### Searching among crystals that contain carbon for a crystal with a chosen mean nearest-neighbour distance

This search looks among 10 crystals that contain carbon for a mean nearest-neighbour distance of 2.3232 Å within 0.0200 Å. Each candidate is calculated in turn with SevenNet-l3i5 in SevenNet 0.13.0. Known values of mean atomic mass for the candidates are collected below.

| candidate | mean atomic mass (u) |
|---|---|
| SnC (zinc blende) | 65 |
| Si6SnC5 (P31m) | 29 |
| Nb2CN (P-6m2) | 53 |
| NbAlWC (P-6m2) | 79 |
| TiSiCO6 (P2) | 20 |
| Si2CSO (Cc) | 23 |
| RbB3C5 (Amm2) | 20 |
| VC (rock salt) | 31 |
| TaNb2CN2 (Cm) | 68 |
| Si7C (Cm) | 26 |

For crystals that contain carbon, earlier results indicate that mean nearest-neighbour distance is mostly larger where mean atomic mass is higher. The search uses this to pick candidates. The first candidate is TaNb2CN2, with a mean nearest-neighbour distance of 2.2354 Å. Too low. Next is NbAlWC, whose mean atomic mass of 79 u is higher, with a result of 2.3232 Å. Being within the tolerance, this crystal concludes the search.